Calculations with PBEsol in GPAW were run to find the biaxial strain in the (001) plane that brings the mean nearest-neighbour distance of SiGe2Pb (P-4m2) to 2.5094 Å, within 0.0010 Å. For this search, the permitted settings are -1, -0.5, 0, +0.5 and +1 % and no others.

Starting at 0 %, the calculation yields 2.5116 Å.

Because stretching a crystal usually moves its atoms apart, a value that is too high calls for a move toward −1 %. The run there gives 2.5020 Å.

Since the results at −1 % and 0 % bracket the target, −0.5 % is tried next and gives 2.5068 Å.

Here no available setting meets the tolerance. The target of 2.5094 Å falls between the results for the adjacent settings −0.5 % and 0 %. The closest result is 2.5116 Å, from 0 %. On a straight line between the two, the target would lie at about −0.23 %.